This memo tracks a search on GeO2 (rutile). The strain along [001] under uniaxial stress is varied until the band gap is 1.481 eV within 0.020 eV. All runs use PBEsol in VASP. We can run at -1.5, -0.75, 0, +0.75 and +1.5 % and at no other setting.

First run, at 0 %: 1.561 eV. That is too high. One run does not show which way to go, so a second run is made at -1.5 %. It gives 1.723 eV. A straight line through the last two runs reaches the target at about +0.74 %. The nearest available setting is +0.75 %. It gives 1.482 eV. That meets the target of 1.481 eV within the tolerance. No further runs are needed.